Finding the pressure at which Ga3Au (Pm-3n) reaches a target density

Goal: find the pressure that gives Ga3Au (Pm-3n) a density of 9.44 g/cm³, to within 0.06 g/cm³. Method: PBE in the unnamed code. The available settings are 0, 2.5, 5 and 10 GPa. No other values can be run.

The first run is at 0 GPa. It gives 9.04 g/cm³.

We try 2.5 GPa next, because the value is too low and pressure raises the density. The run gives 9.40 g/cm³.

This meets the target of 9.44 g/cm³. The search took two runs.